**Searching crystals that contain molybdenum for a wanted density**

The goal here is to find, among 8 crystals that contain molybdenum, one with a density of 9.689 g/cm³, within 0.080 g/cm³. Candidates were calculated one after another with SevenNet-0 in SevenNet 0.13.0. The candidates are listed below together with their mean atomic mass, which was already available.

| candidate | mean atomic mass (u) |
|---|---|
| W2Mo (I4/mmm) | 154.5 |
| W2MoSi3Ge3 (Cm) | 85.1 |
| Zr2MoN3 (P-3m1) | 53.4 |
| Co2Mo (cubic Laves) | 71.3 |
| ZnMoN2 (P6_3/mmc) | 47.3 |
| TiNbMo2 (Imm2) | 83.2 |
| Ti3Mn4Mo (Fmmm) | 57.4 |
| Mo3Sb7 (Im-3m) | 114.0 |

The choice is guided by earlier results for crystals that contain molybdenum. In these, crystals with a higher mean atomic mass mostly also have a higher density.

The first candidate is W2Mo, whose density comes out at 15.918 g/cm³.

Since the value is too high, the next candidate should have a lower mean atomic mass. That is TiNbMo2, at 83.2 u, and it yields 8.355 g/cm³.

Drawing a straight line through the two most recent results gives a mean atomic mass of roughly 95.8 u. Among those left, W2MoSi3Ge3 (85.1 u) is nearest, and its result is 9.714 g/cm³.

That matches the target of 9.689 g/cm³, and the search ends with this crystal.